Among 11 crystals that contain lithium, we want the one that reaches a refractive index of 2.195, within 0.020. We compute the refractive index with r2SCAN in the unnamed plane-wave code, one crystal after another.

Earlier calculations already give the band gap of each candidate, so we list them here.

<table>
<tr><th>candidate</th><th>band gap (eV)</th></tr>
<tr><td>NaLi2TaSe3S (Cm)</td><td>3.02</td></tr>
<tr><td>Li2CuPS4 (I-4)</td><td>2.39</td></tr>
<tr><td>LiI (rock salt)</td><td>5.01</td></tr>
<tr><td>LiCSN (R3m)</td><td>4.77</td></tr>
<tr><td>NaLi3PbO4 (P-1)</td><td>1.93</td></tr>
<tr><td>LiAl3As2Se2 (P-4m2)</td><td>2.26</td></tr>
<tr><td>Li2ZnSiS4 (Pmn2_1)</td><td>3.41</td></tr>
<tr><td>Li3VO4 (Pmn2_1)</td><td>4.45</td></tr>
<tr><td>KLiTa2O6 (Fm-3m)</td><td>2.73</td></tr>
<tr><td>Li2MgZrO4 (I-4m2)</td><td>3.68</td></tr>
<tr><td>CaLiMg3B3N6 (R-3m)</td><td>2.83</td></tr>
</table>

If we look at earlier results for crystals that contain lithium, a larger band gap mostly comes with a lower refractive index. We choose the next candidate with that in mind.

We begin with CaLiMg3B3N6 and get 2.069. The result is below the target, so we go for a smaller band gap. With Li2CuPS4, at 2.39 eV, we get 2.283. A straight line through the last two results aims at a band gap near 2.57 eV. So we run KLiTa2O6, whose band gap of 2.73 eV is the closest left, and get 2.191. This crystal fits 2.195, and the search ends here after three runs.